**Finding the share of In replaced by Al that gives In4Sb2AsP (Pm) the band gap we want**

Which share of In replaced by Al gives In4Sb2AsP (Pm) a band gap of 0.459 eV, to within 0.040 eV? We find out by calculating with PBEsol in VASP 6.6.1. Here the calculations cover 0, 37.5, 62.5, 87.5 and 100 % and no other settings.

At 37.5 %, our first calculation gives 0.186 eV. That is too low, and one run doesn't tell us which way to go, so we try 62.5 % next, which gives 0.454 eV. We now hit 0.459 eV within the tolerance, which finishes the search after two runs.